At which share of Sn replaced by Pb does the lattice parameter a of CoSn2 (I4/mcm) come to 6.31 Å, within 0.02 Å? We answer this with r2SCAN calculations in the unnamed plane-wave code. The available settings are 0, 25, 50, 75 and 100 %. No others can be used.

First run: at 100 %, the value is 6.61 Å.

An extreme setting was tried first. The value there is too high. Only one direction is left open. Setting 75 % is run next. It yields 6.54 Å.

The step helped, but not enough. We continue to 25 %. This gives 6.39 Å.

The direction was right, the step too short. We go on to 0 %. The value is 6.31 Å.

This is close enough. The search is complete after four runs.